The goal is to find, among 11 crystals that contain silver, a crystal with an effective electron mass of 0.747 mₑ. A deviation of 0.030 mₑ is accepted. The effective electron mass of each candidate is computed separately with PBE in the unnamed code.

Earlier calculations give the minimum direct gap for every candidate. The following table lists them.

```
candidate              minimum direct gap (eV)
SrZrAg2Te4 (Cmm2)                         1.36
AgBiO2 (R-3m)                             2.04
KIn2AgS4 (I-4)                            1.04
KIn2AgTe4 (I-4)                           0.47
GaAgAsCl (I2_12_12_1)                     0.69
Ag3Br2Cl (P-3m1)                          0.99
Ag2GeS3 (Cc)                              0.30
SrAg4PbO4 (C2)                            1.98
BaSrAg4O4 (C2)                            1.59
Ag3IBr2 (P-3m1)                           0.79
AgNbO3 (Fd-3m)                            1.56
```

Earlier results for crystals that contain silver show that those with a larger minimum direct gap mostly have a larger effective electron mass. This trend guides the choice of candidates.

Candidate one is KIn2AgS4. Its calculated effective electron mass is 0.179 mₑ.

The target is higher than this result. A candidate with a larger minimum direct gap is therefore chosen. SrAg4PbO4, at 1.98 eV, gives 0.745 mₑ.

This matches the target of 0.747 mₑ within the tolerance. It is the crystal that was sought.